Which of 12 crystals of space group I4/mmm has a density of 4.9 g/cm³, within 0.1 g/cm³? The density is calculated for one candidate at a time with SevenNet-l3i5+D3(BJ) in SevenNet.

The following table shows each candidate with its known mean atomic mass.

| candidate | mean atomic mass (u) |
|---|---|
| Sr4Sb2O | 87.14 |
| Gd2TeO2 | 94.82 |
| La2TeO2 | 87.48 |
| Ca2As | 51.69 |
| Cs2NaLaBr4Cl2 | 81.82 |
| Sc2AlN3 | 26.49 |
| Sr4P2O | 61.20 |
| Sc4AlN5 | 27.68 |
| Sr4Bi2O | 112.06 |
| Sr4As2O | 73.76 |
| Cs2NaLaBr2Cl4 | 72.93 |
| Na2La2Zr3O10 | 44.56 |

The choice is guided by earlier results for crystals of space group I4/mmm. In these, the crystals with a higher mean atomic mass mostly also have a higher density. The first candidate is Sc4AlN5. Its density comes out as 4.3 g/cm³. The value is short of the target, so a crystal with a higher mean atomic mass comes next. For Na2La2Zr3O10, with 44.56 u, the result is 5.0 g/cm³. No further crystals need to be checked, because this result is within the tolerance. This crystal is the one that was looked for.